The candidates are 11 crystals of three elements, and the target is a band gap of 3.263 eV, within 0.300 eV. Calculations with G0W0@PBE in VASP treat them one at a time. All structures were first relaxed with PBE and then used for these calculations. The mean atomic mass of each candidate is already known and listed below.

| candidate | structure | mean atomic mass (u) |
|---|---|---|
| Cd2TeSe | P-4m2 | 107.8 |
| NaYF4 | R-3m | 31.3 |
| ZnBeO2 | P3m1 | 26.6 |
| Ga3As2P | I-4m2 | 65.0 |
| Na3LiCl4 | Pm-3m | 27.2 |
| LiNbO3 | R3c | 29.6 |
| KNbSe2 | P6_3/mmc | 72.5 |
| KTaO3 | cubic perovskite | 53.6 |
| VInO4 | Cmmm | 38.3 |
| MgZn3O4 | P3m1 | 35.6 |
| Cd2SiO4 | I4/mmm | 45.3 |

Among crystals of three elements, a higher mean atomic mass mostly goes with a smaller band gap, according to earlier results. The search uses this trend to pick the next candidate. The search opens with Na3LiCl4, at 7.926 eV. The value is too high, which points to a higher mean atomic mass. The next candidate, Ga3As2P at 65.0 u, gives 1.373 eV. Joining the last two points by a straight line gives about 54.1 u as the mean atomic mass for the target. Among those left, KTaO3 at 53.6 u is nearest, with a result of 3.193 eV. This is the crystal sought, and the search ends.